We seek a crystal with a bulk modulus of 230.3 GPa, within 8.0 GPa, among 11 crystals of space group P6/mmm. Each candidate is calculated in turn with PBEsol, using VASP 6.6.1.

For each candidate, earlier calculations provide the mean nearest-neighbour distance. They are summarised below.

| candidate | mean nearest-neighbour distance (Å) |
|---|---|
| ThCu2 | 2.6842 |
| Hf3AlB8 | 2.0071 |
| TaB2 | 1.9969 |
| MgCu2 | 2.5352 |
| NbB2 | 2.0010 |
| ScC2 | 1.8804 |
| ZrB2 | 2.0578 |
| AlB2 | 1.9475 |
| VB2 | 1.9081 |
| WS3 | 2.3232 |
| LuYCo6B4 | 2.1844 |

In crystals of space group P6/mmm, the bulk modulus and the mean nearest-neighbour distance have mostly varied in opposite directions in earlier results. The search relies on this tendency when choosing candidates.

First, NbB2 is examined. Its bulk modulus is 303.1 GPa. This result is too high. A crystal with a larger mean nearest-neighbour distance is taken next. This is LuYCo6B4, with a mean nearest-neighbour distance of 2.1844 Å, and it gives 230.1 GPa. This crystal meets the target of 230.3 GPa within the tolerance. Two runs were needed in total.